Goal: a density of 6.815 g/cm³, within 0.100 g/cm³, among 8 crystals of space group C222. Method: PBE in VASP 6.6.1, applied to one candidate after another.

The candidates and their known mean atomic mass:

```json
[
  {"candidate": "ZrHf2MoSi8", "mean atomic mass (u)": 64},
  {"candidate": "AlGaIn4As6", "mean atomic mass (u)": 84},
  {"candidate": "Ga3Ge2BiS8", "mean atomic mass (u)": 59},
  {"candidate": "TiCr2Ge6", "mean atomic mass (u)": 65},
  {"candidate": "TiVW2N2", "mean atomic mass (u)": 82},
  {"candidate": "Fe2SeS", "mean atomic mass (u)": 56},
  {"candidate": "Si2SnO6", "mean atomic mass (u)": 30},
  {"candidate": "TaNbCr2O8", "mean atomic mass (u)": 42}
]
```

Earlier results on crystals of space group C222 help here. Where the mean atomic mass is higher, the density is mostly higher. The next candidate is chosen on this basis. The search begins with Ga3Ge2BiS8, which gives 4.677 g/cm³. Below the target, so we move to a higher mean atomic mass. TiVW2N2 (82 u) yields 11.726 g/cm³. Drawing a straight line through the last two results gives about 66 u for the mean atomic mass. Of those left, TiCr2Ge6 (65 u) is nearest: 7.282 g/cm³. The linear estimate from the last two results is a mean atomic mass of about 63 u. Among the remaining candidates, ZrHf2MoSi8 is nearest, with 64 u. The result is 6.829 g/cm³. This crystal is the one sought. The search took four runs.